To find out which biaxial strain in the (0001) plane brought the volume per atom of Si6SnPb (R3m) to 23.48 Å³ (within 0.03 Å³), I did a series of calculations in UPET with PET-MAD-S 1.6. I was limited to runs at -1.5, -1, -0.5 and 0 %, so no intermediate settings were tried.

The starting point was -0.5 %, and the run there gave 23.79 Å³. Since stretching a crystal usually gives it more volume and the current value was too high, the next run went to -1 %. That run gave 23.62 Å³. A linear estimate from the previous two points gave about -1.41 %. I ran the nearest available setting, -1.5 %, which gave 23.46 Å³. Since that was close enough to 23.48 Å³, no further runs were needed.